The question is which share of Mg replaced by In gives Na2MgPb (P6_3/mmc) a lattice parameter a of 5.2204 Å, with a tolerance of 0.0100 Å. PBE calculations in the unnamed plane-wave code settle it. The choice is limited to 0, 25, 50 and 100 %, since calculations are possible at these settings and at no others.

A first run at 0 % yields 5.1574 Å.

The opening run, at the extreme setting, gave a value below the target. That leaves settings on a single side, and 25 % came next, with a result of 5.2152 Å. Since the result is within the tolerance, the search ends.